Selection among crystals that contain copper by density

This section searches 10 crystals that contain copper for a density of 9.9 g/cm³ within 0.2 g/cm³, calculating one candidate after another with MACE-MPA-0 in MACE 0.3.16.

Known mean atomic mass of the candidates:

\begin{tabular}{lr}
\hline
candidate & mean atomic mass (u) \\
\hline
Cu3Pd3Sb2 (I-4m2) & 94.2 \\
CoCuRu (P3m1) & 74.5 \\
CuAu2Sn (Heusler) & 144.0 \\
Ti2AlCu (P4/mmm) & 46.6 \\
Ti4CuAg (P4/mmm) & 60.5 \\
Ni3CuBi2 (P-6m2) & 109.6 \\
SrCu3O4 (Cmmm) & 42.8 \\
Cs2K3CuTeO2 (P-4m2) & 67.4 \\
BaCaCu2Se4 (P4/mmm) & 77.5 \\
AlCu3 (Fm-3m) & 54.4 \\
\hline
\end{tabular}

For crystals that contain copper, earlier results indicate that the density is mostly higher where the mean atomic mass is higher. The search uses this as a guide.

Starting with Ti2AlCu, the calculated density is 5.1 g/cm³.

The value is below the target, which calls for a higher mean atomic mass. Cu3Pd3Sb2, at 94.2 u, gives 10.0 g/cm³.

With this result the crystal matches the target of 9.9 g/cm³ within the tolerance, and the search stops.